Finding the biaxial strain in the (0001) plane at which GdScIn (P6_3/mmc) reaches a target in-plane stress

At what biaxial strain in the (0001) plane does GdScIn (P6_3/mmc) reach an in-plane stress of 1.4 GPa, within 0.3 GPa? Calculations with PBEsol in VASP 6.6.1 can answer that, as follows. The set of settings is fixed at -1.6, -0.8, +0.8 and +1.6 %, and runs outside that set are not possible.

The first run, at +1.6 %, gives 2.4 GPa.

The value so far is too high. Since more stretching needs more tensile stress, the next setting to try is +0.8 %, which gives 1.3 GPa. That counts as a match for the target, and the search is finished after two runs.